A hunt through sheets that contain tellurium for a given electron affinity

The search covers 13 sheets that contain tellurium. The goal is an electron affinity of 4.46 eV, within 0.05 eV. One by one, candidates get a PBEsol calculation in GPAW 26.7.0. The structures themselves were not relaxed here. That was done before, with PBE. The band gap of every candidate is already known from earlier calculations. Here they are.

```
candidate      band gap (eV)
ScBi2SbTe4Se2           0.93
SnBi2Te4                0.68
Zr2TeSe3                0.26
Sc2Te3                  0.60
Bi2Sb2Te3SeS2           0.63
As2Te3                  0.53
In2TeSe                 1.35
Sb4Te2Se3S              0.41
Ge2TeS                  0.96
GeBiSbTe3Se             0.70
In6TeSe3S2              1.35
Bi4Te3Se3               0.78
ZrHfSiGeTe8             0.71
```

The choice follows a trend seen in earlier results for sheets that contain tellurium. In these crystals, the electron affinity mostly falls as the band gap rises. A larger band gap usually means a smaller electron affinity.

The first candidate is Sb4Te2Se3S. Its electron affinity comes out at 4.82 eV. The result is above the target. We turn to a crystal with a larger band gap: Bi2Sb2Te3SeS2, at 0.63 eV. Its result is 4.70 eV. Fitting a straight line to the last two results gives a band gap of about 1.07 eV. So Ge2TeS is next, at 0.96 eV. Its result is 3.43 eV. A straight line through the last two results puts the target at a band gap of about 0.69 eV. Of the crystals left, SnBi2Te4 comes closest, at 0.68 eV. It gives 4.52 eV. Draw a straight line through the last two points. It reaches the target at a band gap of roughly 0.70 eV. GeBiSbTe3Se, at 0.70 eV, is the closest match left. It gives 4.43 eV. The answer is GeBiSbTe3Se. Its result, 4.43 eV, meets the target after five runs.